# Search over biaxial strain in the (100) plane for a set density of states near the Fermi level in Ni3PtSi2Ge2 (Pm)

The target is a density of states near the Fermi level of 0.377 states/eV per atom for Ni3PtSi2Ge2 (Pm), with a tolerance of 0.004 states/eV per atom. The setting varied is biaxial strain in the (100) plane. Each run is a PBEsol calculation in GPAW 26.7.0. No setting other than 0, +1.2, +2.4 and +3.6 % is open for a run.

At 0 %, the first result is 0.296 states/eV per atom.

An extreme setting was tried first. The value it gave was too low. Only one direction is left open. With +1.2 %, the value is 0.314 states/eV per atom.

The direction was right, the distance too short. A run at +2.4 % gives 0.342 states/eV per atom.

A straight line through the last two runs reaches the target at about +3.9 %. The nearest available setting is +3.6 %. It gives 0.376 states/eV per atom.

The search ends here, after four runs. The result is within the tolerance.